## Setting the volume per atom of Sr2MnO3 (Immm) with the strain along [010] under uniaxial stress: a worked example

We want the volume per atom of Sr2MnO3 (Immm) to equal 14.259 Å³, within 0.008 Å³. The setting we vary is the strain along [010] under uniaxial stress. Each run is a PBEsol calculation in the unnamed code. Only the following settings can be chosen for a run: -1, -0.5, 0, +0.5 and +1 %.

We begin at 0 %. The first run gives 14.220 Å³. The current value is too low. Here the physics helps, since stretching a crystal usually gives it more volume. The next setting is therefore +1 %. It gives 14.299 Å³.

A linear estimate from the last two runs points to about +0.49 %. We cannot use that exact value. The closest setting is +0.5 %, and it gives 14.259 Å³. This result is within the tolerance. No more runs are needed.